Finding the biaxial strain in the (001) plane at which YAlGa2N4 (Pm) has the wanted band gap

For YAlGa2N4 (Pm), the task is to tune the biaxial strain in the (001) plane until the band gap is 3.02 eV, within 0.01 eV. Each setting is calculated with HSE06@PBE in GPAW. Before these calculations, the structures had already been relaxed with LDA. The calculations can be done at -2.4, -1.6, -0.8 and 0 % and at no other settings.

Our first calculation was done at -0.8 %. It gives 2.99 eV. That is too low, and one run does not tell us which way to go, so we made a second run at -2.4 %. It gives 3.05 eV. A straight line through the last two runs reaches the target at about -1.60 %. The nearest setting available is -1.6 %, and it gives 3.02 eV. This is within the tolerance. The search ends at -1.6 %, with 3.02 eV, after three runs in total.

The following table gives every run from this report, listed in the order in which it was done.

```
strain (%)  band gap (eV)
-0.8                 2.99
-2.4                 3.05
-1.6                 3.02
```